The question is which pressure brings the basal-plane Drude plasma energy of Hf2Ge (I4/mcm) to 2.916 eV, within 0.007 eV. Each run uses PBEsol in the unnamed code. Only the settings 0, 3, 6 and 9 GPa are available for runs.

Starting at 3 GPa gives 2.972 eV. The value exceeds the target, and the right direction is not yet clear. At 6 GPa, the result is 3.025 eV. A straight line through the last two runs reaches the target at about -0.2 GPa. The nearest available setting, 0 GPa, gives 2.919 eV. This is within tolerance. Result: 2.919 eV at 0 GPa, after three runs.